Target: a band gap of 0.596 eV for GaSb (zinc blende), to within 0.020 eV. Variable: biaxial strain in the (001) plane. Calculations: r2SCAN, GPAW. Calculations are available only at -2, 0, +1 and +2 %.

At 0 %, the calculation yields 0.497 eV. This is too low. The direction of the dependence is not yet known, so a second run is made at +2 %. It gives 0.173 eV. The change went against the target, so the next setting, -2 %, lies on the other side. It gives 0.591 eV. This satisfies the tolerance for the target value 0.596 eV, and the search ends after three runs.